**Finding the right elastic constant C11 among crystals with the spinel structure**

Goal: find which of 12 crystals with the spinel structure has an elastic constant C11 of 256.9 GPa, within 6.0 GPa. We calculate the elastic constant C11 one candidate at a time with MACE-MPA-0 in MACE. From earlier calculations we already know the volume per atom for every candidate. Here they are:

```
candidate,volume per atom (Å³)
Mg2SiO4,9.76
In2CdO4,14.46
CdNi2O4,11.33
Sc2ZnO4,12.25
FeNi2Te4,21.49
Fe2HgS4,17.73
Sc2CdO4,13.30
Mg2SnO4,11.62
Lu2ZnS4,22.71
TiNi2O4,10.71
FeCo2S4,14.32
MgIr2O4,11.74
```

Earlier work on crystals with the spinel structure suggests a rule of thumb: where the volume per atom is larger, the elastic constant C11 is mostly lower. We follow it here.

1. Starting with FeNi2Te4: 116.6 GPa.
2. Too low, so we chose MgIr2O4, with a smaller volume per atom of 11.74 Å³. It gives 149.7 GPa.
3. That falls short. Trying a smaller volume per atom with TiNi2O4 (10.71 Å³) gives 262.8 GPa.

So this crystal is the one the search was after. Done after three runs.